The task: find one of 16 point defects in crystals that contain oxygen whose change in volume per atom is 10.359 %, within 0.400 %. We calculate candidates one by one with BEEF-vdW in VASP 6.6.1.

We already know the distance to the site's neighbours of every candidate from earlier calculations. Here they are.

| candidate | crystal structure | defect | mean distance to neighbours (Å) |
|---|---|---|---|
| InO | I4/mmm | 25% Pb | 2.35 |
| Y2Si2O7 | C2/m | Sc-doped, cell of 33 atoms | 2.15 |
| HfO2 | Pca2_1 | 25% Y | 2.32 |
| IrO2 | rutile | 6.25% Se | 2.05 |
| TiO2 | I4_1/amd | Bi-doped, cell of 30 atoms | 2.20 |
| GaInO3 | P6_3/mmc | Ni-doped, cell of 40 atoms | 1.95 |
| SnO2 | Pbcn | Br-doped, cell of 24 atoms | 2.56 |
| CoPtO2 | R-3m | 14.3% Ag | 2.14 |
| Ba3SiO5 | I4/mcm | S-doped, cell of 36 atoms | 2.12 |
| SrRu2O6 | P-31m | N-doped, cell of 27 atoms | 1.82 |
| MgO | rock salt | Pt-doped, cell of 54 atoms | 2.27 |
| WO3 | P4/nmm | 25% Bi | 2.08 |
| ZnO | wurtzite | Se-doped, cell of 36 atoms | 2.29 |
| ZnSiO3 | R-3 | In-doped, cell of 40 atoms | 2.13 |
| LiNbO3 | R3c | Sb-doped, cell of 40 atoms | 2.27 |
| SrTiO3 | I4/mcm | Ag-doped, cell of 40 atoms | 2.09 |

Earlier data on point defects in crystals that contain oxygen show a trend. Those with a larger distance to the site's neighbours mostly also have a larger change in volume per atom. We let this trend guide the search.

We start with S-doped Ba3SiO5. The result is 4.412 %. This is too low. So we pick a crystal with a larger distance to the site's neighbours: InO with 25% Pb, with 2.35 Å. It gives 10.219 %. This crystal meets the target. No further calculation is needed.